### Finding the biaxial strain in the (0001) plane that gives Ti (hcp) a chosen volume per atom

This search looks for the biaxial strain in the (0001) plane that gives Ti (hcp) a volume per atom of 16.383 Å³. The tolerance is 0.030 Å³. Each run uses PBEsol in VASP 6.6.1. The search is limited to -3.6, -2.4, -1.2 and 0 %. Runs cannot be made at any other setting.

First run: at 0 %, the value is 16.629 Å³. The value so far is too high. It is known that stretching a crystal usually gives it more volume. The next setting is therefore -2.4 %. It gives 16.185 Å³.

The last two runs define a straight line. It meets the target near -1.3 %. The run is made at -1.2 %, the nearest setting, and gives 16.401 Å³. This lies within the tolerance. The search took three runs.

This table repeats each run described above. The rows keep the original order.

| strain (%) | volume per atom (Å³) |
|---|---|
| 0 | 16.629 |
| -2.4 | 16.185 |
| -1.2 | 16.401 |